Search among crystals of four elements for a chosen effective electron mass

The question here is which of 11 crystals of four elements has an effective electron mass of 0.680 mₑ, within 0.020 mₑ. The effective electron mass was calculated with AM05 in SIESTA 5.4.2, for one candidate at a time. The crystal structures used here had been relaxed beforehand with PBE.

From earlier calculations, the band gap of each candidate is known. We list these values here.

\begin{tabular}{lrr}
\hline
candidate & structure & band gap (eV) \\
\hline
Zn4HgTeSe4 & Imm2 & 0.5 \\
SrHfAl2O6 & R32 & 3.7 \\
Li3LaSeC & P3m1 & 1.6 \\
Al2Ga2AsP3 & Amm2 & 1.4 \\
AlGa2In2N5 & C222\_1 & 0.8 \\
Mg2ZrTiO6 & P4/mmm & 0.6 \\
Ba2ZrTiO6 & Pmm2 & 2.2 \\
HfSiSn2O8 & Immm & 1.7 \\
Mg2ZnCdO4 & P4mm & 0.5 \\
Sc3AlGa2N6 & Cm & 2.4 \\
Al2Ga2AsP3 & Pm & 1.4 \\
\hline
\end{tabular}

The choice is guided by earlier results for crystals of four elements: those with a larger band gap mostly also have a larger effective electron mass.

For the first candidate, Al2Ga2AsP3 (Amm2), the calculation yields an effective electron mass of 0.300 mₑ. This is too low, so the next candidate should have a larger band gap. We chose SrHfAl2O6, with a band gap of 3.7 eV, which gives 0.685 mₑ. This crystal satisfies the target of 0.680 mₑ, which ends the search.